Screening crystals of space group Cm for a chosen value of the band gap

To find which of 10 crystals of space group Cm reaches a band gap of 0.78 eV within 0.10 eV, the candidates are calculated one by one with mTASK in VASP 6.6.1. All calculations start from structures relaxed earlier with r2SCAN.

For all candidates, the known mean atomic mass is given in the following table.

```
candidate    mean atomic mass (u)
GaAlN2                         31
Al4CoPd4                       66
Pb4Se5S3                      110
ScAlIn2N4                      45
Al2CoPd6                       83
Pb4Se3S5                      102
CdCu2SnSe3S                    78
CdCu2SnSeS3                    67
ZnCdO2                         52
YScIn2N4                       52
```

Among crystals of space group Cm, a higher mean atomic mass has mostly gone with a smaller band gap in earlier results, and the choice of candidates follows this.

The first candidate is YScIn2N4, with a band gap of 2.03 eV.

Too high a result points to a higher mean atomic mass, and CdCu2SnSe3S, at 78 u, is calculated next, yielding 0.47 eV.

Drawing a straight line through the last two results places the target near a mean atomic mass of 73 u. The closest remaining candidate is CdCu2SnSeS3, with 67 u, which yields 0.72 eV.

This meets the target: CdCu2SnSeS3 gives 0.72 eV, reached after three runs.